To find the pressure at which HfCo2Si2 (I4/mmm) has a change in volume per atom of -1.98 % (within 0.20 %), calculations were run with PET-MAD-S 1.6 using UPET. Within this data set, results can only be looked up at 4, 8, 12 and 16 GPa.

Starting at 12 GPa, the calculation gives -5.34 %. Since the value is too low and the direction is not yet known, a second run is made at 16 GPa. The result is -6.83 %.

A linear estimate from the last two runs gives about 3.0 GPa. The next run is therefore at 4 GPa, the nearest available setting, and the result is -2.06 %. The result is within the tolerance, so the search stops here.